The question is which biaxial strain in the (010) plane gives ZnCd2Te3 (Cmc2_1) a density of 5.748 g/cm³, within 0.010 g/cm³. It was answered by calculations with bond-order in LAMMPS. Bear in mind that we can only look at -1, 0, +1 and +2 %, since those are the settings for which runs can be done here.

A first calculation at 0 % yields 5.878 g/cm³.

The value so far is too high. Since stretching a crystal usually lowers its density, the next setting to try is +1 %, which gives 5.811 g/cm³.

A straight line through the last two runs reaches the target at about +1.9 %. The nearest available setting is +2 %, which gives 5.743 g/cm³.

This is within the tolerance of the target, so the search stops here after three runs.